Question for this entry: which of the 15 crystals that contain silicon reaches a minimum direct gap of 4.775 eV (within 0.200 eV)? Each candidate gets its own PW91 calculation in GPAW 26.7.0. I used structures relaxed beforehand with PBE. Candidates with their mean atomic mass, known in advance:

```
candidate	structure	mean atomic mass (u)
MgSiO3	C2/c	20.08
In2Si2O7	C2/m	36.16
MgSiN2	Pna2_1	20.10
HfSiC2	P3m1	57.65
SiGe	C2/c	50.36
SiGeO4	C222_1	27.45
SiGeN2O	Cc	28.95
SiGeO4	Cmmm	27.45
ZnSiP2	I-42d	38.85
Si4Ge	C2/m	36.99
ScInSi2O7	C2	29.81
SiGe3	Cm	61.49
Zr2SiGeO8	R3m	34.26
Hf2SiSnO8	Cmm2	52.65
TiSiO4	C2	23.32
```

Previous results for crystals that contain silicon link a higher mean atomic mass with a smaller minimum direct gap in most cases, and I choose the next candidate with that in mind. Starting with Hf2SiSnO8, I get a minimum direct gap of 2.755 eV. Below target. Next candidate: Zr2SiGeO8, mean atomic mass 34.26 u, which is lower. It gives 4.551 eV. Linear estimate: mean atomic mass about 31.97 u. Nearest remaining: ScInSi2O7, 29.81 u. Result: 3.492 eV. The result for ScInSi2O7 moved away from the target, against the rule of thumb, so the mean atomic mass is not all that counts. To bring the value up I chose MgSiO3, whose mean atomic mass of 20.08 u is lower. Its result is 4.787 eV. Close enough to 4.775 eV. This is the one.